The target is a volume per atom of 13.380 Å³ for TiSnPb2O6 (Fm-3m), with a tolerance of 0.009 Å³. The setting to be varied is the strain along [001] under uniaxial stress. All runs use PBE in VASP 6.6.1. The choice of setting is limited. A run can be made at 0, +1, +2 and +3 % only.

The first setting is 0 %. It gives 13.260 Å³. The current value is too low. We recall that stretching a crystal usually gives it more volume. This points to +2 % as the next setting, and the calculation gives 13.375 Å³. The result is close enough to 13.380 Å³. The search is complete after two runs.